## Finding the share of Si replaced by Sn that gives Mg2Si (antifluorite) a chosen entropy at 298 K

This page records a search for the share of Si replaced by Sn at which the entropy at 298 K of Mg2Si (antifluorite) comes to 31.9 J/(K·mol of atoms), with a tolerance of 0.5 J/(K·mol of atoms). All runs use PBEsol in VASP 6.6.1. Only the settings 0, 25, 50, 75 and 100 % are available for runs.

At 25 %, the first value obtained is 27.8 J/(K·mol of atoms). The value is too low, but one run alone does not tell us which way to move. A second run at 0 % gives 25.4 J/(K·mol of atoms). A linear estimate from the last two runs gives about 68 %. The nearest setting we can use is 75 %, and it yields 32.2 J/(K·mol of atoms). This meets the target of 31.9 J/(K·mol of atoms) within the tolerance, so no further runs are needed.